**Which of the crystals that contain nitrogen has the wanted density of states near the Fermi level**

Calculations with rev-vdW-DF2, run in Quantum ESPRESSO, are used here to find which of 11 crystals that contain nitrogen has a density of states near the Fermi level of 0.060 states/eV per atom, within a tolerance of 0.010 states/eV per atom, testing one candidate at a time. The atomic positions and cell shapes come from an earlier relaxation with PBEsol, a different method from the one used for the values themselves.

The mean atomic mass of every candidate is already known and is listed in the table below.

```
candidate         mean atomic mass (u)
TiNbMo2N4 (Pmmm)                    49
InFePN (Pmm2)                       54
Zr2CN (R-3m)                        52
Zr2TiNbN4 (Pmmm)                    47
SrN2 (I4/mmm)                       39
Hf2TiNbN4 (Pmmm)                    69
ZrN (rock salt)                     53
AlGaAsN (P3m1)                      46
AlGaSbN (P3m1)                      58
Ta2NbN3 (Cm)                        83
MgN2 (I4/mmm)                       17
```

Earlier results for crystals that contain nitrogen show that those with a higher mean atomic mass mostly have a lower density of states near the Fermi level. This trend guides the choice among the candidates.

1. First in line is MgN2, with a result of 0.514 states/eV per atom.
2. This is too high, so the next candidate should have a higher mean atomic mass: AlGaSbN, with 58 u. It gives 0.271 states/eV per atom.
3. Too high, so we move to a higher mean atomic mass. The choice is Ta2NbN3, whose mean atomic mass is 83 u, and its result is 0.054 states/eV per atom.

The value now falls within the accepted range around the target, so this is the crystal the search was after.